### Biaxial strain in the (10-10) plane and the maximum zone-centre phonon frequency without LO shift of MgCdS2 (R3m)

For MgCdS2 (R3m), the biaxial strain in the (10-10) plane is varied until the maximum zone-centre phonon frequency without LO shift lies within 2 cm⁻¹ of 316 cm⁻¹. The maximum zone-centre phonon frequency without LO shift at each setting is calculated with PBEsol in VASP. Runs are available only at -3, -1.5, 0, +1.5 and +3 %.

The search starts at 0 %, where the value is 335 cm⁻¹. The result is above the target. To learn the direction, a run at −3 % follows, which gives 353 cm⁻¹. From the last two runs, a straight line places the target at roughly +3.2 %, so the nearest available setting, +3 %, is run next and gives 315 cm⁻¹. This is within the tolerance, and the search ends.